This section finds the biaxial strain in the (0001) plane at which VPtSe3S (P3m1) has a maximum atomic spin moment of 1.33 μB, within 0.01 μB. The runs use PBE+D3(BJ) in VASP. The available runs are limited to -4.5, -3, -1.5 and 0 %.

At 0 %, the first run gives 1.39 μB. Too high a result at the end of the range leaves only one direction open. The first run gave such a result. The next run therefore uses -3 %. It yields 1.27 μB. A linear estimate from the last two runs puts the target near -1.5 %. The closest available setting is -1.5 %, which gives 1.33 μB. This is within the tolerance. The search ends here.